# Setting biaxial strain in the (010) plane to reach a chosen density in CoNiPt2Si4 (Pm)

At which biaxial strain in the (010) plane does the density of CoNiPt2Si4 (Pm) reach 9.698 g/cm³, within 0.010 g/cm³? This is determined here through MACE-MPA-0 calculations in MACE. The runs were restricted to -3, -2, -1 and 0 %, and no other settings can be evaluated.

The first run, at −2 %, gives 9.630 g/cm³. At this stage the result is too low. It is known that stretching a crystal usually lowers its density. The search therefore moves to −3 %, where the value is 9.699 g/cm³. The target is thereby reached within the tolerance, which ends the search after a total of two runs.